## SiO2 (rutile) and biaxial strain in the (001) plane: a step-by-step search for a wanted band gap

Here we search for the biaxial strain in the (001) plane that brings the band gap of SiO2 (rutile) to 5.6 eV, to within 0.1 eV. Each trial is a calculation with PBE in Quantum ESPRESSO 7.5. Only -3, -1.5, 0, +1.5 and +3 % are available as settings for the runs, and any answer must be chosen from among them.

To get started, we calculate at +1.5 % and obtain 4.9 eV. The value is below the target. Since one run does not show the direction, we try +3 % next and get 4.7 eV. Using a straight line through the last two points, we estimate that the target lies at about −3.7 %. The run at −3 %, the nearest available setting, yields 5.6 eV. That result is close enough to the target, 5.6 eV, and the search ends after three runs.